## Locating a desired density among crystals that contain zinc

Among 11 crystals that contain zinc, one with a density of 2.3 g/cm³, within 0.1 g/cm³, was sought by calculating candidates in sequence with VASP and PBE. The following table gives the known mean atomic mass for every candidate.

\begin{tabular}{lrr}
\hline
candidate & structure & mean atomic mass (u) \\
\hline
ZnCdSe2 & P6/mmm & 84 \\
ZnS & WC type & 49 \\
ZnBe4Te & Cm & 38 \\
Zn2Ge3 & Pm-3m & 70 \\
Mg3ZnS4 & P1 & 33 \\
Zn3O & I4/mmm & 53 \\
Zn4S & Im-3m & 59 \\
ZnGeO2 & P-4m2 & 43 \\
Zn2Ga2O3 & P-6m2 & 45 \\
Mg5ZnS6 & P31m & 32 \\
ZnS & P3m1 & 49 \\
\hline
\end{tabular}

For crystals that contain zinc, earlier results indicate that the density is mostly higher where the mean atomic mass is higher. I chose the candidates accordingly.

1. I began with ZnCdSe2, which gave 4.4 g/cm³.
2. As the result was above the target, the next candidate needed a lower mean atomic mass. Zn3O, with 53 u, gave 6.4 g/cm³.
3. With Zn3O, the value moved away from the target instead of toward it, so the mean atomic mass cannot be the only factor. With the result too high, a lower mean atomic mass was called for, and Mg5ZnS6 (32 u) came next, giving 2.3 g/cm³.

Its value matches the target of 2.3 g/cm³ within the tolerance, so this is the crystal I was looking for.